Among 13 crystals of three elements, the search looks for a net spin moment per atom of 1.27 μB, within 0.03 μB. Each candidate receives its own calculation with TPSS in VASP. Before these calculations, a relaxation with r2SCAN fixed the crystal structures.

Each candidate already has a calculated density of states near the Fermi level from earlier work, listed here:

```
candidate,structure,DOS within 0.2 eV of the Fermi level (states/eV per atom)
TiVO4,I-4m2,0.52
AlFe3C,Pm-3m,0.85
HfTiF6,Fm-3m,0.75
BiFeO3,R3m,0.48
HfTiBr6,Fm-3m,0.62
Sr2VO4,I4/mmm,0.32
LiNiO2,R-3m,0.56
VIrO4,Cmmm,0.60
Y3CoO6,P-62m,0.57
CoCu2Sn,Heusler,0.65
Ni2PbO3,Cmmm,0.48
HfVO4,P4/mmm,0.27
Mn3AlC,Pm-3m,1.02
```

In earlier results for crystals of three elements, the net spin moment per atom is mostly larger when the density of states near the Fermi level is higher. The candidates are chosen with this in mind. The first candidate is VIrO4. Its net spin moment per atom is 0.12 μB. That is too low, so the next candidate has a higher density of states near the Fermi level: Mn3AlC, with a density of states near the Fermi level of 1.02 states/eV per atom. It gives 1.26 μB. The search ends here, after two runs, with this crystal as the answer.